### Finding the strain along [110] under uniaxial stress that gives SiO2 (rutile) the wanted density

At which strain along [110] under uniaxial stress does the density of SiO2 (rutile) reach 3.956 g/cm³, within 0.004 g/cm³? We answer this with rigid-ion Morse calculations in LAMMPS. We pick the answer from -1.2, 0, +1.2 and +2.4 %, because those are the only settings we can run.

We start at 0 % and get 3.981 g/cm³. With the value too high, we turn to +1.2 %, because stretching a crystal usually lowers its density. This run gives 3.954 g/cm³. This lies within the tolerance, so the search stops here after two runs.